Picking a crystal by its elastic constant C33 from among crystals that contain gallium

Among 13 crystals that contain gallium, I looked for an elastic constant C33 of 108.93 GPa to within 10.00 GPa, calculating one candidate at a time with PBEsol in the unnamed plane-wave code. Earlier calculations already give the mean nearest-neighbour distance of each candidate, and I have collected them in the table below.

```
candidate,mean nearest-neighbour distance (Å)
Al2GaB3As6 (P3m1),2.192
BaGa3Pt (I4mm),2.704
Ga3CuP2Te2 (P-4m2),2.433
TaGa3 (I4/mmm),2.670
Al4GaN5 (R3m),1.898
ScGa2InO6 (R3),1.976
Ga7As3P4 (R3),2.375
GaInO3 (P6_3/mmc),1.991
Ga2InN3 (P-3m1),2.159
MgGa3Ni4 (R-3m),2.445
Sc2GaInO6 (P-6m2),2.029
ScGaO3 (R32),1.992
Ti2GaC (R-3m),2.271
```

Among crystals that contain gallium, earlier results suggest that a larger mean nearest-neighbour distance mostly goes with a lower elastic constant C33. That gave me a way to choose. I began with GaInO3 and got 279.06 GPa. The result is above the target, so I picked MgGa3Ni4, whose mean nearest-neighbour distance is larger at 2.445 Å. It gives 256.66 GPa. Since the value is too high, I chose BaGa3Pt, with a mean nearest-neighbour distance of 2.704 Å, which is larger. The result is 116.66 GPa. With this, the search is over: this crystal is the one I was after.